Task: find the biaxial strain in its plane at which NbWS4 (single layer) has a mean nearest-neighbour distance of 2.424 Å (tolerance 0.001 Å). Calculations are run with GFN1-xTB in tblite. Only the settings 0, +1.2, +2.4 and +3.6 % are available for calculation.

Starting at 0 %, a value of 2.404 Å is found. Because stretching a crystal usually moves its atoms apart, and the value obtained so far is too low, the search was moved to +1.2 %. This run gave 2.410 Å.

The linear estimate is about +4.0 %. Nearest setting: +3.6 %. Result: 2.424 Å. This meets the target of 2.424 Å within the tolerance. No further runs were made.